### Screening films with (110) faces for a target work function

Which of 13 films with (110) faces has a work function of 5.21 eV, within 0.04 eV? The work function is calculated for one candidate at a time with PBE in VASP. Values of the mean nearest-neighbour distance, known from earlier calculations, are listed for all candidates below.

| candidate | crystal structure | film | mean nearest-neighbour distance (Å) |
|---|---|---|---|
| Al4In(110) | I4/mmm | 4.2 Å | 2.87 |
| GaInPt(110) | half-Heusler | 4.4 Å | 2.58 |
| NiMoSi(110) | half-Heusler | 9.9 Å | 2.38 |
| MgPd(110) | – | 9 Å, Mg at the surface | 2.72 |
| IrMo(110) | Pmma | 10.6 Å | 2.64 |
| CoNiSi(110) | half-Heusler | 5.7 Å | 2.29 |
| Co(110) | fcc | 12.4 Å | 2.42 |
| Sn(110) | I4_1/amd | 10.5 Å | 3.01 |
| Fe2CoNi(110) | P4/mmm | 6.2 Å | 2.41 |
| NbO2(110) | I4_1/a | 3.4 Å | 1.94 |
| Na3Y3Zn2InAg3(110) | – | 8 Å, Zn at the surface | 3.06 |
| Al2NiPt(110) | Pmmm | 4.2 Å | 2.51 |
| NiSi2(110) | fluorite | 5.8 Å | 2.34 |

For films with (110) faces, previous results indicate that the work function is mostly smaller where the mean nearest-neighbour distance is larger. The choice of candidates is guided accordingly.

The first result, for Co(110), is 4.40 eV. Being too low, the last result points to a smaller mean nearest-neighbour distance. CoNiSi(110), with 2.29 Å, is calculated next and gives 4.68 eV. A linear estimate places the target at a mean nearest-neighbour distance of about 2.04 Å. The closest remaining choice, NbO2(110) with 1.94 Å, returns 5.21 eV. Since the value is sufficiently close to the target of 5.21 eV, this is the crystal that was being looked for. The search required three runs.